In this section I look for the pressure that brings the mean nearest-neighbour distance of ReMoTe4 (P-6m2) to 2.7411 Å, within 0.0010 Å, with calculations done in the unnamed code at the rVV10 level. Only the settings 0, 1, 2, 3 and 4 GPa were available for the runs.

The first run, at 0 GPa, gives 2.7527 Å. Physics gives a clear hint here: pressure usually brings the atoms closer together. With the value too high, the next setting to try was 2 GPa, and it produced 2.7410 Å. That is within the tolerance, so this run concluded the search. If one interpolates between the runs, the value of exactly 2.7411 Å would lie at about 1.98 GPa.